Selection of a crystal with a specified minimum optical phonon frequency from crystals of space group P4mm that contain silver

Among 9 crystals of space group P4mm that contain silver, one with a minimum optical phonon frequency of 96.33 cm⁻¹, within 2.00 cm⁻¹, was sought. The minimum optical phonon frequency was calculated for one candidate at a time with LAMMPS at the EAM level.

The mean nearest-neighbour distance of each candidate is known from earlier calculations and is listed below.

```
candidate  mean nearest-neighbour distance (Å)
CoCu2Ag3                                  2.63
CoCuAg2                                   2.62
Fe2Ag3Pd3                                 2.72
Co2CuAg                                   2.54
Co2NiAg                                   2.53
NiCu2Ag                                   2.57
Mg3Ag13                                   2.91
Ti7Al4Ag3                                 2.87
Cu3Ag3Au2                                 2.69
```

Among crystals of space group P4mm that contain silver, a larger mean nearest-neighbour distance has mostly been found together with a lower minimum optical phonon frequency in earlier results. The choice of the next candidate is guided by this.

The calculations began with Fe2Ag3Pd3, whose minimum optical phonon frequency came out as 90.45 cm⁻¹. The value falls short of the target. Accordingly, Cu3Ag3Au2, whose mean nearest-neighbour distance is smaller at 2.69 Å, was calculated next and yielded 74.68 cm⁻¹. For Cu3Ag3Au2, the deviation from the target increased, in contradiction to the rule of thumb. Factors other than the mean nearest-neighbour distance must contribute, and further candidates were considered. A result below the target was obtained, so NiCu2Ag was selected, having a smaller mean nearest-neighbour distance of 2.57 Å. The calculation gave 91.19 cm⁻¹. A linear estimate from the last two results indicated a mean nearest-neighbour distance of about 2.53 Å. The nearest remaining candidate, Co2NiAg (2.53 Å), yielded 97.84 cm⁻¹. This crystal is therefore the one that was sought, and the search is ended.